The question here is at which strain along [010] under uniaxial stress the uniaxial stress of Co2IrRu (C2/m) reaches 3.96 GPa, within 0.50 GPa. We answer it with PET-OMat-S calculations in UPET 0.3.1. The available settings are limited to -1.6, -0.8, +0.8 and +1.6 %.

Our first try is at +1.6 %, which gives 5.58 GPa. Our current value is too high, and more stretching needs more tensile stress. The search therefore moves to -0.8 %, which gives -3.16 GPa. The last two runs, joined by a straight line, put the target at roughly +1.16 %. At +0.8 %, the closest setting to that, the result is 2.91 GPa. The target of 3.96 GPa sits between the results for +0.8 % and +1.6 %, two neighbouring settings, but neither comes within the tolerance. The search therefore ends with no setting found. The closer result belongs to +0.8 % at 2.91 GPa, and a straight line between the two gives about +1.11 % as the point where the target would be met.